Finding a crystal with a given formation energy among crystals of three elements

Which of 11 crystals of three elements has a formation energy of -0.9532 eV/atom, within 0.1000 eV/atom? Calculations in SevenNet with SevenNet-l3i5 answer this, one candidate after another.

We already have the volume per atom of each candidate from earlier calculations. The values are as follows.

```
candidate  structure  volume per atom (Å³)
CdSnN2          P3m1                  16.4
Zr3TiO8         Pmm2                  11.5
Ta3Al3C5    P6_3/mmc                  11.3
PbSeS         P4/mbm                  26.1
Cu3Ag2Se4      P-43m                  22.1
LaAlO3        I4/mcm                  11.1
LaIrGe        I4_1md                  23.2
Ca3SnO         Pm-3m                  22.8
BSbO4       I4_1/amd                   9.3
Ti3AlN         Pm-3m                  14.1
ZrSi3O8           Cm                  10.7
```

For crystals of three elements, earlier results link volume per atom and formation energy. When the volume per atom is larger, the formation energy is mostly higher as well. This guides the search. The first crystal tried is ZrSi3O8. The result is -2.5469 eV/atom. The result is too low. The search moves to a larger volume per atom. The next candidate is CdSnN2, at 16.4 Å³. It yields 0.3442 eV/atom. A linear estimate from the last two results points to a volume per atom of about 13.8 Å³. The closest remaining candidate is Ti3AlN, with 14.1 Å³. Its result is -0.9998 eV/atom. This crystal meets the target within the tolerance. No further candidates are needed.